Matching a target Young's modulus within crystals that contain lanthanum

Which of these 12 crystals that contain lanthanum has a Young's modulus of 63.9 GPa, within 7.0 GPa? I calculate the Young's modulus one candidate at a time, with SevenNet-0 in SevenNet.

Each candidate's mean nearest-neighbour distance, taken from earlier calculations, is shown below.

| candidate | mean nearest-neighbour distance (Å) |
|---|---|
| LaLuSn6 (P4/mmm) | 3.309 |
| La2LuScO6 (Pm) | 2.201 |
| La2AlRuO6 (Fm-3m) | 2.071 |
| Cs2LiLaI6 (Fm-3m) | 3.276 |
| La2Cu2PbO6 (I4/mmm) | 2.144 |
| La2PdPtBi2 (R3m) | 2.995 |
| La2YAlO6 (P2_1) | 2.033 |
| La2Sc4GaInN8 (Cmmm) | 2.249 |
| LaZrFe4Si4 (C2/m) | 2.395 |
| LaAs (NiAs type) | 3.114 |
| LaTaFe4Si4 (C2/m) | 2.340 |
| La2ScAlO6 (Fm-3m) | 2.083 |

Earlier results for crystals that contain lanthanum show that those with a larger mean nearest-neighbour distance mostly have a lower Young's modulus. I use this to choose candidates.

First candidate: LaLuSn6. Result: 19.0 GPa.

Too low a result was obtained, and the next candidate, La2PdPtBi2, was picked for its smaller mean nearest-neighbour distance of 2.995 Å. Its result is 63.2 GPa.

So this is the one, and I stop here.